Screening crystals that contain caesium for a chosen band gap

We search 10 crystals that contain caesium for one with a band gap of 1.0 eV, within 0.1 eV. Each candidate is calculated separately with PBEsol+D3(BJ) in VASP. The relaxed structures come from PBEsol. The table lists the known mean atomic mass of every candidate.

| candidate | mean atomic mass (u) |
|---|---|
| Cs2SnPbI6 (P4/m) | 135.3 |
| Cs2SnPbF6 (P4/mmm) | 70.6 |
| CsKGe2Cl6 (P4/mmm) | 53.0 |
| Cs2SiSe3 (C2/m) | 88.5 |
| CsRbSnI6 (F-43m) | 122.1 |
| Cs2SnPbBr6 (P4/m) | 107.1 |
| CsHSO4 (P2_1/c) | 32.9 |
| CsBi2 (cubic Laves) | 183.6 |
| CsPbF3 (cubic perovskite) | 79.4 |
| CsSnF3 (cubic perovskite) | 61.7 |

For crystals that contain caesium, those with a higher mean atomic mass mostly have a smaller band gap. We use this to choose the next candidate.

1. The search begins with CsHSO4. The result is 5.6 eV.
2. Too high. Next is Cs2SnPbI6, whose mean atomic mass is higher, at 135.3 u. The result is 0.7 eV.
3. From the last two results, a straight line gives about 129.0 u for the mean atomic mass. We take CsRbSnI6 (122.1 u) and get 0.0 eV.
4. For CsRbSnI6, the value moved away from the target. The mean atomic mass does not explain everything, so we keep searching. Since the result is too low, the next candidate has a lower mean atomic mass: Cs2SiSe3, at 88.5 u, giving 2.1 eV.
5. A line through the last two points suggests a mean atomic mass of roughly 106.1 u. Among those left, Cs2SnPbBr6 is closest at 107.1 u and gives 1.0 eV.

That matches 1.0 eV. The search ends after five runs.